We search 11 crystals of space group P31m that contain nitrogen for a minimum optical phonon frequency of 197 cm⁻¹ within 5 cm⁻¹, running PBEsol in the unnamed code for one candidate after another. The table lists the bulk modulus of each candidate, taken from earlier calculations.

| candidate | bulk modulus (GPa) |
|---|---|
| Al6AsN5 | 166.1 |
| AlGa2In3N6 | 156.9 |
| In5BN6 | 157.6 |
| In6AsN5 | 114.9 |
| Al5GaN6 | 198.9 |
| Sc6AsN5 | 117.6 |
| Sc3Al3Ga5BN12 | 181.8 |
| Ga6AsN5 | 154.8 |
| Al6PN5 | 171.3 |
| ScIn5N6 | 137.9 |
| In6PN5 | 118.8 |

For crystals of space group P31m that contain nitrogen, earlier results link a higher bulk modulus to a higher minimum optical phonon frequency in most cases. This trend guides which candidate is tried next.

First, Al6AsN5 is calculated, giving a minimum optical phonon frequency of 169 cm⁻¹.

That is too low, so a crystal with a higher bulk modulus comes next: Sc3Al3Ga5BN12, with a bulk modulus of 181.8 GPa. It gives 87 cm⁻¹.

This runs against the rule of thumb. The result for Sc3Al3Ga5BN12 lies further from the target, so the bulk modulus does not tell the whole story. Since the value is too low, we choose Al5GaN6, whose bulk modulus is higher at 198.9 GPa. The result is 201 cm⁻¹.

The search therefore ends here, with this crystal as the one sought.